The aim was to find, among 12 crystals of 5 elements, one whose effective electron mass is 0.349 mₑ to within 0.020 mₑ. I used PBEsol+D3 in SIESTA 5.4.2 and calculated one candidate at a time. The table below lists the band gap of each candidate, taken from earlier calculations.

| candidate | structure | band gap (eV) |
|---|---|---|
| Ca2MgZnI2N2 | Cmm2 | 0.6 |
| GaAg2BTe2Se2 | C2 | 1.0 |
| AlIn4SbAs2P2 | C2 | 0.5 |
| AlIn4SbAs3P | P1 | 0.3 |
| AlIn4SbAsP3 | P1 | 0.7 |
| Ca2MgHgI2N2 | Cmm2 | 0.8 |
| CsKAgSbCl6 | F-43m | 1.1 |
| BaLi2MgAs2O8 | P-3 | 3.7 |
| GaAg2BTeSe3 | P1 | 1.0 |
| Al2In4SbAs3P2 | P1 | 0.4 |
| Ca2MgCdI2N2 | Cmm2 | 0.6 |
| BaLi2MgP2O8 | P-3 | 5.9 |

For crystals of 5 elements, earlier results indicate that a larger band gap mostly goes with a larger effective electron mass, and I chose the candidates with this in mind.

1. A first run for Al2In4SbAs3P2 gives 0.066 mₑ.
2. The result lies below the target, so the next candidate was BaLi2MgAs2O8, with a larger band gap of 3.7 eV. Its result is 0.500 mₑ.
3. Since the result is too high, the next candidate has a smaller band gap. I chose CsKAgSbCl6 (1.1 eV), which gives 0.353 mₑ.

This crystal meets the target of 0.349 mₑ, and I ended the search here.